The goal is a density of 5.8 g/cm³ for CaRuSeO2 (P4/mmm), with a tolerance of 0.1 g/cm³, and the setting we vary is the pressure. Each run is a PET-OMat-S calculation in UPET. Runs exist for 0, 5, 10 and 15 GPa. Those are the only settings we can pick from.

Our first setting is 0 GPa, and it gives 5.1 g/cm³. The current value is too low. It is known that pressure raises the density. Following that, the next setting is 10 GPa, with a result of 5.6 g/cm³. A linear estimate from the last two points puts the target near 14.0 GPa. So we go to 15 GPa, the closest available setting, and get 5.8 g/cm³. This is close enough to the target of 5.8 g/cm³, and we can stop.